A search among crystals of space group I-4 that contain selenium for a given Debye temperature

A Debye temperature of 149.38 K, within 4.00 K, is sought among 10 crystals of space group I-4 that contain selenium, calculating the candidates one by one with PBEsol in VASP 6.6.1. Earlier calculations supply the volume per atom of the candidates, which the table below collects.

```
candidate    volume per atom (Å³)
AlGaCu2Se4                 21.431
AlPSe4                     25.437
NaAl2AgSe4                 25.117
Li2AlGaSe4                 22.991
AlInHgSe4                  27.142
LiCdAgSiSe4                24.195
Sc2CdSe4                   28.632
ZnIn2Se4                   26.512
ZnGa2Se4                   23.521
ZnAl2Se4                   23.572
```

Since earlier results for crystals of space group I-4 that contain selenium mostly pair a larger volume per atom with a lower Debye temperature, the search is steered accordingly.

First, AlPSe4 is calculated, giving 207.16 K. Since the result lies above the target, the next candidate should have a larger volume per atom. The choice is Sc2CdSe4 (28.632 Å³), giving 149.07 K. This crystal matches the target, and the search ends here.